The question is at which pressure the volume per atom of ZnO (wurtzite) reaches 12.14 Å³, within 0.04 Å³. Calculations with PBE in the unnamed plane-wave code answer it. Calculations are available only at -2, -1, 0, 0.9, 2.1, 4.5, 9 and 22.5 GPa, so the answer must be chosen from these settings.

The search begins at 0 GPa with a value of 12.33 Å³. The value so far is too high. Since pressure lowers the volume per atom, the next run uses 0.9 GPa, which gives 12.24 Å³. The last two points, joined by a straight line, meet the target at roughly 1.90 GPa. The closest available setting is 2.1 GPa, with a result of 12.13 Å³. This meets the target of 12.14 Å³ within the tolerance, and no further runs are needed.